At which pressure does the density of PI5 (P4/nmm) reach 4.881 g/cm³, within 0.100 g/cm³? We answer this with r2SCAN+D3(BJ) calculations in VASP 6.6.1. Only a fixed set of settings can be used. These are 0, 2, 4 and 8 GPa.

We begin with 2 GPa and obtain 5.176 g/cm³. So far the result is too high. Because pressure raises the density, the next setting is 0 GPa. It gives 4.609 g/cm³. No setting meets the target. The target of 4.881 g/cm³ lies between the results for 0 GPa and 2 GPa, which are neighbours. Neither result is within the tolerance. The closest is 0 GPa, with 4.609 g/cm³. A straight line between the two results reaches 4.881 g/cm³ at about 1.0 GPa.